The goal is a band gap of 1.160 eV for GaInS2 (P-6m2), give or take 0.020 eV. The question is what biaxial strain in the (0001) plane gets there. We use r2SCAN+D3(BJ) calculations in VASP 6.6.1 to find out. The atom positions and cell shapes come from an earlier relaxation with PBE+D3(BJ). Runs were possible at a fixed set of settings only. These were 0, +0.75, +1.5 and +2.25 %.

The first run is at 0 %. It gives 1.465 eV. The first run sat at one end of the range of settings, and its value was too high. That leaves only settings on one side. The next run uses +0.75 %. It gives 1.318 eV. A linear estimate puts the target at roughly +1.56 %. We try +1.5 %, the nearest setting, and get 1.170 eV. This is close enough. At +1.5 %, the value is 1.170 eV. The search took three runs.